## Finding, among crystals of three elements, a crystal that meets a required refractive index

Among 11 crystals of three elements, we look for one whose refractive index comes to 1.91 within 0.02, calculating the refractive index with PBEsol in Quantum ESPRESSO for one candidate after another.

As a starting point, the following table lists the minimum direct gap for each candidate, as known from earlier calculations.

| candidate | structure | minimum direct gap (eV) |
|---|---|---|
| CaAl2S4 | I-4 | 3.8 |
| LiBO2 | I-42d | 7.3 |
| Cs2HgTe2 | Pbam | 1.7 |
| Mg3ZnO4 | Pm-3m | 3.4 |
| Mg3HgSe4 | P-43m | 1.3 |
| Sr2OsH6 | Fm-3m | 2.4 |
| NaSbO3 | Pnma | 1.4 |
| V2ZnO6 | C2/m | 2.2 |
| Si3SnO8 | Cmmm | 3.4 |
| Si3GeO8 | Cmmm | 3.9 |
| Na3PS4 | I-43m | 2.1 |

Earlier results for crystals of three elements show that those with a larger minimum direct gap mostly have a lower refractive index. This guides the choice among the candidates.

For the first candidate, NaSbO3, the refractive index is found to be 2.13.

As the last result is too high, we move to Si3SnO8, whose minimum direct gap is larger at 3.4 eV, and obtain 1.94.

A linear estimate through the last two points gives a minimum direct gap of about 3.7 eV for the target. The remaining candidate closest to this is CaAl2S4, with 3.8 eV, and the calculation gives 2.25.

That CaAl2S4 moves the result away from the target runs against the rule of thumb and indicates that more than the minimum direct gap is involved. The search continues from here. To bring the result down, a crystal with a larger minimum direct gap is chosen, namely LiBO2 at 7.3 eV, and it yields 1.72.

To raise the result, a crystal with a smaller minimum direct gap is chosen, namely Si3GeO8 at 3.9 eV, and it yields 1.91.

With this value inside the tolerance, the crystal in question has been found.